## Target mean nearest-neighbour distance of Bi4Sb2Te9 (single layer): scan over biaxial strain in its plane

This search looked for the biaxial strain in its plane at which Bi4Sb2Te9 (single layer) had a mean nearest-neighbour distance of 3.0441 Å, within 0.0007 Å. All runs used PET-OMat-S+D3(BJ) in UPET. Runs were limited to -1, -0.5, 0, +0.5 and +1 %, and the answer was sought among these settings only.

The first run, at 0 %, gave 3.0515 Å.
So far the value had been too high. It is established that stretching a crystal usually moves its atoms apart, so -0.5 % was chosen for the next run, and it gave 3.0478 Å.
A linear estimate from the last two runs put the target at about -1.00 %, so we ran at -1 %, the closest setting available. It gave 3.0442 Å.
That met the target: at -1 %, the result was 3.0442 Å, after three runs in total.